We sought the share of Zn replaced by Cd at which the lattice parameter b of Mg3Zn5S8 (Pm) reaches 4.0201 Å, within 0.0100 Å. The lattice parameter b was calculated with LDA in VASP 6.6.1. Only 0, 20, 60, 80 and 100 % are available as settings for the runs.

The run at 60 % gives 3.9495 Å.

Since the result is too low, we tried 0 % to see the trend. It gives 3.8212 Å.

The linear estimate is 93 %. The nearest setting we can use is 100 %. It gives 4.0501 Å.

A straight line through the last two runs reaches the target at about 87 %. The nearest available setting is 80 %, which gives 3.9969 Å.

Neither 80 % nor 100 % gives a result within the tolerance, although the two settings are neighbours and the target of 4.0201 Å lies between their results. The best result is 3.9969 Å, for 80 %. A straight line through both results reaches the target at roughly 89 %.

We list the runs in the table below. They appear in the order in which they were made.

| share replaced (%) | b (Å) |
|---|---|
| 60 | 3.9495 |
| 0 | 3.8212 |
| 100 | 4.0501 |
| 80 | 3.9969 |